Among 11 single layers that contain selenium, the aim was to find one whose electron affinity is 4.1 eV, give or take 0.1 eV. Each candidate was calculated in turn with HSEsol, using VASP 6.6.1. The structures had already been relaxed with PBEsol before any of these calculations. Here are the band gaps of the candidates, as known from previous calculations:

```
candidate     band gap (eV)
GeSnSe2S2               1.0
Hf2TeSeS2               1.1
HfSe2                   1.1
P2Se3                   2.6
InSe                    2.5
GeSn3TeSe4S3            0.9
ZrPtSnSe6               1.4
Zr2SeS3                 1.4
PtSe2                   2.0
ZrTiSeS2O3              1.4
Hf3TeSe2S3              1.2
```

Within single layers that contain selenium, earlier results point to a smaller electron affinity for those with a larger band gap in most cases, so I used that as a guide.

1. The search began with Hf2TeSeS2, giving 4.9 eV.
2. Being above the target, this pointed towards a larger band gap, so I took PtSe2 next, with a band gap of 2.0 eV, and got 4.3 eV.
3. Fitting a straight line to the last two results gives a band gap of 2.3 eV or so for the target. Among the rest, InSe is closest at 2.5 eV, and its value came to 4.1 eV.

This crystal fits the target, so no further candidates needed checking.